Of 12 crystals that contain sodium, which reaches a Young's modulus of 75.3 GPa, within 3.0 GPa? Calculations with PET-MAD-S 1.6 in UPET 0.3.1 answer this, one candidate at a time.

The mean nearest-neighbour distance of each candidate, known from earlier calculations, is listed below.

```
candidate              structure  mean nearest-neighbour distance (Å)
Na2ClF                    P4/mmm                               2.6004
Na4LiH5                   I4/mmm                               2.2256
NaInF4                      R-3m                               2.1717
Na2CuAgI4                  P-42m                               2.7588
NaAgICl                   P4/mmm                               2.9378
NaSc2AgTe3Se              P4/mmm                               2.9194
NaYF4                       R-3m                               2.2573
Na5Li                      P-3m1                               3.4991
Na3Sc3Ag6As4P2              P321                               2.6929
Na2Hf3Cl8                    R3m                               2.6399
NaH                    rock salt                               2.3920
NaMoO3          cubic perovskite                               2.0923
```

Within crystals that contain sodium, earlier results show mean nearest-neighbour distance and Young's modulus mostly moving in opposite directions, a larger mean nearest-neighbour distance with a lower Young's modulus. This guides the search. Starting with Na2Hf3Cl8 gives a Young's modulus of 45.5 GPa. The result lies below the target, so Na2ClF is tried next, as its mean nearest-neighbour distance is smaller (2.6004 Å). It gives 48.8 GPa. The value lies below the target, so NaH is chosen for its smaller mean nearest-neighbour distance, 2.3920 Å. It yields 46.7 GPa. The result for NaH moved away from the target, against the rule of thumb, so mean nearest-neighbour distance is not all that counts. We are below the target and move to NaInF4, whose mean nearest-neighbour distance of 2.1717 Å is smaller. This gives 75.5 GPa. This meets the target within the tolerance, so the search ends here with this crystal.